This section seeks, among 13 crystals that contain tellurium, one whose volume per atom is 22.982 Å³ within 0.500 Å³. Each candidate is calculated in turn with SevenNet-0 in SevenNet. For all candidates, the known mean atomic mass is given in the following table.

| candidate | mean atomic mass (u) |
|---|---|
| Pd3PtTe4 (P-3m1) | 128.09 |
| SrSn3Te4 (Pm-3m) | 119.27 |
| GeSb2Te4 (I-4m2) | 118.08 |
| MgHgTeSe (P3m1) | 107.87 |
| MgCdTeS (P3m1) | 74.09 |
| AlCuTe2 (Pmn2_1) | 86.43 |
| Li2TeO4 (Cmcm) | 29.35 |
| ZnCd3Te2Se2 (Cmm2) | 101.97 |
| Li2SnTe3 (Cm) | 85.90 |
| Cd2Pb8Te5S5 (Cm) | 134.04 |
| PbBi2Te4 (I-4m2) | 162.22 |
| In2PTe (R-3m) | 97.05 |
| Zn4Te2SeS (Pm) | 78.47 |

For crystals that contain tellurium, earlier results indicate that a higher mean atomic mass usually comes with a larger volume per atom. The search uses this as a guide.

For GeSb2Te4, the first candidate, the volume per atom comes out as 32.550 Å³. With the value too high, MgCdTeS follows, having a lower mean atomic mass of 74.09 u. It gives 29.782 Å³. Next comes Li2TeO4, chosen for its lower mean atomic mass of 29.35 u because the last result was too high, and it yields 12.350 Å³. Taken together, the three runs narrow the expected mean atomic mass of the wanted crystal to the range between 29.35 u and 74.09 u, with 22.982 Å³ as the aim. None of the candidates not yet tried lies in that range, so the search stops here. The closest value obtained was 29.782 Å³, for MgCdTeS.